# Which of the crystals that contain calcium has the wanted entropy at 298 K

This section searches 11 crystals that contain calcium for one with an entropy at 298 K of 34.78 J/(K·mol of atoms). A deviation of 0.80 J/(K·mol of atoms) is allowed. Each candidate is calculated separately with PET-OMAD-S in UPET. For all candidates, the mean atomic mass is already available. The following table lists it.

| candidate | structure | mean atomic mass (u) |
|---|---|---|
| Ca4TeS3 | Pm-3m | 48 |
| CaGaGeH | P3m1 | 46 |
| Ca6AsP2I3 | C2/m | 63 |
| Ca3PbTe4 | Pm-3m | 105 |
| CaSe | rock salt | 60 |
| CaGaSiH | P3m1 | 35 |
| SrCaMg4Sb4 | C2/m | 71 |
| CaWO4 | I4_1/a | 48 |
| Sr3CaTe4 | Pm-3m | 102 |
| Ca2PBr | R-3m | 48 |
| Ca3PbSe4 | Pm-3m | 80 |

Earlier results for crystals that contain calcium show a trend. Those with a higher mean atomic mass mostly have a higher entropy at 298 K. We use this to guide the choice.

The first crystal to be calculated is Ca4TeS3. It gives 32.83 J/(K·mol of atoms). The result falls short of the target. The next crystal needs a higher mean atomic mass. CaSe fits this with 60 u. Its result is 35.33 J/(K·mol of atoms). The target is met by CaSe, with 35.33 J/(K·mol of atoms). It took two runs to get there.